# Search among crystals of space group P4/mmm that contain silver for a set elastic constant C11

Among 9 crystals of space group P4/mmm that contain silver, we look for an elastic constant C11 of 145.82 GPa within 4.00 GPa, calculating one candidate after another with PET-OMAD-S in UPET 0.3.1. Earlier calculations give the formation energy of each candidate:

| candidate | formation energy (eV/atom) |
|---|---|
| NaSc2AgTe4 | −0.835 |
| CuAg | 0.098 |
| MgZnAg6 | −0.105 |
| Ti2CuAg | −0.017 |
| CsAg4Se3 | −0.301 |
| Zn2CuAg | −0.089 |
| LiAgCl2 | −1.120 |
| AlAg | −0.033 |
| Cs2AgBiI6 | −0.951 |

Earlier results for crystals of space group P4/mmm that contain silver show that those with a higher formation energy mostly have a higher elastic constant C11. This guides the choice of candidates. The calculation for CuAg, the first candidate, yields an elastic constant C11 of 196.76 GPa. This is too high, so the next candidate has a lower formation energy: CsAg4Se3, with −0.301 eV/atom. It gives 46.76 GPa. From the last two results, a linear estimate points to a formation energy of roughly −0.038 eV/atom. Among those left, AlAg is closest with −0.033 eV/atom. It returns 147.07 GPa. That meets the target of 145.82 GPa within the tolerance. The search ends here, after three runs.